This search looks for the share of Mg replaced by Ca at which the shear modulus of MgHgO2 (R-3m) comes to 27.08 GPa, to within 0.70 GPa. MACE-MPA-0+D3(BJ) calculations, run in MACE 0.3.16. Runs are possible only at 0, 33.3, 66.7 and 100 %.

The starting run, at 66.7 %, yields 19.99 GPa.

Below target. One run does not show which way to go, so 33.3 % is tried next: 26.89 GPa. This is within tolerance of the target, so the search ends.